Which strain along [110] under uniaxial stress gives SiC (zinc blende) a volume per atom of 10.63 Å³, within 0.02 Å³? Calculations with PBE in CP2K settle this. We can run the calculations only at -2.4, -1.2, 0, +1.2 and +2.4 %.

We begin with 0 %, which gives 10.45 Å³.

With the value too low, we turn to +1.2 %, because stretching a crystal usually gives it more volume. This run gives 10.54 Å³.

From the last two runs, a linear estimate gives about +2.4 %. The nearest setting we can use is +2.4 %, and it gives 10.63 Å³.

That is close enough to the target of 10.63 Å³, and the search ends.